# Locating a required minimum direct gap among crystals that contain oxygen

Find, among 16 crystals that contain oxygen, one with a minimum direct gap of 3.9 eV within 0.1 eV. Each candidate is calculated in turn with BEEF-vdW in VASP 6.6.1. Below, formation energy for each candidate, taken from earlier calculations.

\begin{tabular}{lrr}
\hline
candidate & structure & formation energy (eV/atom) \\
\hline
La2O3 & R-3 & -3.449 \\
BaSrO4 & Cmmm & -1.982 \\
Ca2ScTaO6 & Fm-3m & -3.167 \\
LuBiO4 & I4\_1/a & -2.039 \\
BaBiAsO6 & P312 & -1.592 \\
Sb2SeO2 & I4/mmm & -0.889 \\
TiO2 & rutile & -3.062 \\
Sc2TaN3O & Immm & -1.473 \\
Sr2NbAlO6 & Fm-3m & -3.091 \\
InO & I4/mmm & -1.360 \\
HfTiGe2O8 & I-4 & -2.420 \\
Lu2TaN3O & Immm & -1.584 \\
HfGe2SnO8 & I-4 & -2.087 \\
ScTaPb2O6 & Fm-3m & -2.433 \\
Y2Si2O7 & C2/m & -3.315 \\
CaBiAsO6 & P312 & -1.573 \\
\hline
\end{tabular}

Earlier results for crystals that contain oxygen show that a higher formation energy mostly goes with a smaller minimum direct gap. This guides the choice. The first candidate is Sr2NbAlO6, with a minimum direct gap of 3.0 eV. This is too low, so a crystal with a lower formation energy comes next: La2O3, with a formation energy of -3.449 eV/atom. It gives 3.9 eV. The search ends here: this crystal is the one sought, after two runs.